Search among crystals of four elements for a given formation energy

The question is which of 16 crystals of four elements reaches a formation energy of -2.010 eV/atom, within 0.100 eV/atom. Each candidate is calculated in turn, with SevenNet-l3i5 in SevenNet. Earlier calculations give the mean nearest-neighbour distance of each candidate. The table lists them.

```
candidate             mean nearest-neighbour distance (Å)
ZrHfCN (P4/mmm)                                      2.32
NaYSn2O6 (P4/mmm)                                    2.18
ZrHf2GeO8 (Pm)                                       1.98
NiPtRu2Si8 (R3m)                                     2.39
HfTi2SiO8 (P2/m)                                     1.91
Hf2Ta2NbC5 (R-3m)                                    2.26
Sb4PClO4 (C2/m)                                      2.28
Ba3Hf3Al2As2 (P-4m2)                                 2.92
NiRuSiGe (P2_1)                                      2.39
RbNaGeF6 (P3m1)                                      2.00
La2I2NCl (P-4m2)                                     2.97
Sr2LaRuO6 (R-3)                                      2.14
Rb3KTa4O12 (Cm)                                      2.10
Hf4W2C3N3 (Pm)                                       2.18
ScZn2AuPd4 (R-3m)                                    2.70
CaCdSi2O6 (C2/c)                                     1.76
```

Earlier results for crystals of four elements show a trend. Those with a larger mean nearest-neighbour distance mostly have a higher formation energy. This guides the choice of candidates. The first candidate, RbNaGeF6, gives -2.737 eV/atom. Below the target. Next candidate: Sb4PClO4, with a larger mean nearest-neighbour distance of 2.28 Å. Result: -0.913 eV/atom. A straight line through the last two results puts the target at a mean nearest-neighbour distance of about 2.11 Å. Closest among those left is Rb3KTa4O12 (2.10 Å), which gives -2.634 eV/atom. The result is too low. Next is a crystal with a larger mean nearest-neighbour distance: Hf2Ta2NbC5, with 2.26 Å. It gives -0.788 eV/atom. A linear estimate places the target near a mean nearest-neighbour distance of 2.15 Å. The next candidate is Sr2LaRuO6 (2.14 Å), the closest of those remaining, with a result of -2.363 eV/atom. This is too low. The next choice is NaYSn2O6, whose mean nearest-neighbour distance is larger, at 2.18 Å. It gives -1.983 eV/atom. This crystal meets the target. The search is complete.